The question here is at which pressure the lattice parameter a of W2Si3Ge (Imma) reaches 4.5867 Å, within 0.0020 Å. It is answered with PBE calculations in CP2K 2026.2. Calculations for this entry are available only at 0, 1.5, 3 and 6 GPa.

At 0 GPa, the starting point, the calculation yields 4.6091 Å. The value so far is too high, and since pressure usually shortens the lattice parameters, the next setting to try is 1.5 GPa, which gives 4.5972 Å. Taking a straight line through the previous two runs, the target falls at about 2.8 GPa, and the closest setting that can be used, 3 GPa, produces 4.5857 Å. The answer is therefore 3 GPa, with a value of 4.5857 Å, reached in three runs.